## A search over the biaxial strain in the (0001) plane for a target mean nearest-neighbour distance in Hf2Si3GeC4 (R3m)

The aim is a mean nearest-neighbour distance of 1.993 Å for Hf2Si3GeC4 (R3m), within 0.001 Å, by changing the biaxial strain in the (0001) plane. Each setting was calculated with rev-vdW-DF2, using VASP. Keep in mind that we can only run the calculations at -1.5, 0, +1.5 and +3 %, so the answer has to be one of those settings.

At +1.5 %, the starting point, the result is 2.015 Å. The current result is too high, and stretching a crystal usually moves its atoms apart. Putting those two together, the next setting to try was 0 %. It gave 2.004 Å. A linear estimate from the last two runs suggests -1.5 %. I ran the nearest available setting, -1.5 %, and got 1.993 Å. Since this is within the tolerance, the search is finished, with three runs in total.